Question: which of these 14 films that contain lead reaches a work function of 4.43 eV, within 0.04 eV? We answer it with PBEsol in the unnamed code, one candidate per run. Earlier calculations give the mean nearest-neighbour distance of each candidate. The table lists them.

| candidate | crystal structure | film | mean nearest-neighbour distance (Å) |
|---|---|---|---|
| NaAuPb(110) | Fmmm | 7.3 Å | 2.944 |
| ZnPdRuPb(110) | P4mm | 11.4 Å | 2.640 |
| SnPb3(0001) | P6_3/mmc | 8.5 Å | 3.358 |
| SnPb4Se5(010) | R-3m | 6.4 Å | 2.812 |
| Pb3Te2S(100) | I4/mmm | 6.7 Å | 2.976 |
| MoPb2(0001) | P6_222 | 15.1 Å | 2.861 |
| ZrHf2MoPb2(001) | Immm | 7.6 Å | 2.893 |
| SiGe3SnPb2C(010) | Amm2 | 12.4 Å | 2.361 |
| NaPb3(111) | Cu3Au type | 14.0 Å | 3.350 |
| Mg2Hg3Pb(001) | – | 14 Å, Pb at the surface | 2.976 |
| Cd2PbTe3(001) | – | 10 Å, Cd at the surface | 3.062 |
| MgAu2Sn2Pb(11-20) | R3m | 6.9 Å | 2.761 |
| Th5In2Pb3(11-20) | – | 9 Å, In at the surface | 3.279 |
| Rh7Si2Pb5(10-10) | – | 11 Å, Si at the surface | 2.537 |

We use a trend from earlier results. In films that contain lead, a larger mean nearest-neighbour distance usually comes with a smaller work function.

The search begins with Rh7Si2Pb5(10-10), which gives 4.27 eV.

Too low. We move to a smaller mean nearest-neighbour distance and choose SiGe3SnPb2C(010), whose mean nearest-neighbour distance is 2.361 Å. The result is 4.41 eV.

So this crystal is the one we wanted. We stop.